At which biaxial strain in the (010) plane does the in-plane stress of Ta2WMoC4 (Amm2) reach -10.6 GPa, within 2.0 GPa? This is answered by calculations with PET-OMat-S in UPET 0.3.1. The setting can take only the values -3, -1.5, +1.5 and +3 %, and each run uses one of these.

The search starts at +1.5 %. The result there is 9.1 GPa.

The current value is too high, and more stretching needs more tensile stress. Accordingly, -1.5 % is chosen next. It gives -10.6 GPa.

Since this value is within the tolerance, no further run is needed. In total, the search took two runs.